Finding a match for a given elastic constant C33 in crystals that contain zirconium

Task: find which of 12 crystals that contain zirconium has an elastic constant C33 of 297.5 GPa, within 10.0 GPa. The elastic constant C33 is calculated for one candidate at a time, with PET-OMat-S in UPET 0.3.1. The table lists the mean nearest-neighbour distance for each candidate, from earlier calculations.

```
candidate           mean nearest-neighbour distance (Å)
Zr2HfSiO8 (I-42m)                                  1.90
ZrFe2Sn2 (I4/mmm)                                  2.71
CaZrNi10 (P6/mmm)                                  2.46
ZrHfC2 (P4/mmm)                                    2.34
ZrS (P4/nmm)                                       2.62
Zr3Al2W3C4 (P-3m1)                                 2.30
ZrNb2MoN4 (P3m1)                                   2.23
SrZrNi10 (P6/mmm)                                  2.47
Zr3N2 (R3m)                                        2.27
Zr3CN (R-3)                                        2.28
ZrAgGe2 (P4/nmm)                                   2.79
ZrSi5C6 (P3m1)                                     1.92
```

In earlier results for crystals that contain zirconium, mean nearest-neighbour distance and elastic constant C33 mostly move in opposite directions. A larger mean nearest-neighbour distance points to a lower elastic constant C33. The next candidate is picked on that basis.

First candidate: ZrFe2Sn2. Its elastic constant C33 is 141.8 GPa. Too low. Next is a crystal with a smaller mean nearest-neighbour distance: ZrHfC2, at 2.34 Å. It gives 471.8 GPa. A straight line through the last two results puts the target at a mean nearest-neighbour distance of about 2.54 Å. Of those left, SrZrNi10 comes nearest (2.47 Å). It gives 279.0 GPa. By a straight line through the last two results, the target lies near 2.46 Å in mean nearest-neighbour distance. CaZrNi10 is closest at 2.46 Å. It gives 299.0 GPa. This is the crystal that was looked for. The search ends after four runs.